The task is to find the share of Si replaced by B at which CdSiP2 (I-42d) has a lattice parameter c of 10.14 Å, within 0.02 Å. The calculations are carried out with PBEsol in the unnamed code. The set of available settings is limited to 0, 6.25, 10 and 25 %.

Starting at 10 %, we obtain 10.36 Å. Since the value is too high and one run cannot indicate the direction, we try 6.25 % next. This gives 10.42 Å.

A linear estimate from the last two runs puts the target at about 23.7 %. The nearest setting we can use is 25 %, giving 10.14 Å. That is within the tolerance, so the search finishes after three runs.